Here I determine the biaxial strain in the (11-20) plane at which Si7Sn (R3) reaches a volume per atom of 19.685 Å³, within 0.080 Å³, by calculation with PET-OMat-S in UPET. For the calculations, I am limited to -4.5, -3, -1.5 and 0 %.

I start at 0 %, which gives 19.854 Å³. With the value too high, I use the fact that stretching a crystal usually gives it more volume and pick -1.5 % next. This gives 19.464 Å³. Since -1.5 % and 0 % are adjacent settings whose results straddle the target of 19.685 Å³, and both fall outside the tolerance, no setting succeeds. I report 0 % as the closest, with 19.854 Å³, and an interpolated estimate of about -0.7 %.